The goal is a crystal with a minimum optical phonon frequency of 263.19 cm⁻¹, within 7.00 cm⁻¹, from a pool of 14 crystals with the Heusler structure. Calculations with r2SCAN, run in VASP, check the candidates one by one.

The following table lists the known mean atomic mass of each candidate.

\begin{tabular}{lr}
\hline
candidate & mean atomic mass (u) \\
\hline
MnInNi2 & 71.8 \\
CrCo2Ge & 60.6 \\
Mg2AuAs & 80.1 \\
Ca2AgSb & 77.4 \\
MgAlIr2 & 108.9 \\
V2RuMo & 74.7 \\
FeRu2Bi & 116.7 \\
MnPt2Sb & 141.7 \\
YTlAu2 & 171.8 \\
Sr2AuAs & 111.8 \\
FeCo2Si & 50.4 \\
KAg2Sb & 94.1 \\
MnNi2Hg & 93.2 \\
Co2CuSn & 75.0 \\
\hline
\end{tabular}

Among crystals with the Heusler structure, a higher mean atomic mass has mostly gone with a lower minimum optical phonon frequency in earlier results, and the search uses this to pick candidates.

Calculated first, MgAlIr2 yields a minimum optical phonon frequency of 156.46 cm⁻¹.

Since the result is too low, the search turns to MnInNi2, whose mean atomic mass is lower at 71.8 u. Its result is 161.86 cm⁻¹.

That is too low, so the next candidate should have a lower mean atomic mass: FeCo2Si, at 50.4 u. It gives 262.95 cm⁻¹.

The value lies within the tolerance, which makes this crystal the answer to the search.